The target is a density of 5.166 g/cm³ for SiGe3Sn2 (P3m1), within 0.010 g/cm³. The setting to vary is the biaxial strain in the (0001) plane. Each run uses PBEsol in GPAW. The available settings are -1.5, -0.75, 0, +0.75 and +1.5 %. No others can be used.

The first run is at 0 %. It gives 5.134 g/cm³. The value so far is too low. We know that stretching a crystal usually lowers its density. The next setting is therefore −1.5 %. It gives 5.264 g/cm³.

The runs at −1.5 % and 0 % lie on either side of the target. A run at −0.75 %, between them, follows. It returns 5.200 g/cm³. Setting −0.75 % and setting 0 % sit next to each other. Their results enclose 5.166 g/cm³. Neither is within the tolerance. We report 0 %, which gives 5.134 g/cm³. The target would be reached at about −0.36 % by linear interpolation.